**Screening of crystals of space group Fmm2 that contain tin for a target density**

Among 9 crystals of space group Fmm2 that contain tin, a crystal with a density of 4.72 g/cm³ (tolerance 0.20 g/cm³) is sought. Candidates are calculated one after the other with LDA using CP2K 2026.2. For each candidate, the mean atomic mass is available in advance, as shown below.

| candidate | mean atomic mass (u) |
|---|---|
| Si3SnO8 | 27.6 |
| Co2Sn3Pb | 113.5 |
| Si3Ge4Sn | 61.7 |
| SiGe4Sn3 | 84.3 |
| Si2Ge2Sn3Pb | 95.6 |
| Si2Ge3Sn3 | 78.8 |
| Si2Ge4SnPb | 84.1 |
| AlCu2Sn3 | 85.0 |
| Si3Sn | 50.7 |

The choice is guided by earlier results for crystals of space group Fmm2 that contain tin, in which the density is mostly higher where the mean atomic mass is higher. For Co2Sn3Pb, the first candidate, a density of 10.59 g/cm³ is calculated. Since the result is too high, a lower mean atomic mass is required. The candidate Si3Sn (50.7 u) gives 3.54 g/cm³. By a straight line through the last two points, the target lies near a mean atomic mass of 61.2 u. Si3Ge4Sn, with 61.7 u, comes closest and gives 4.63 g/cm³. This is the crystal that was sought, and the search ends after three runs.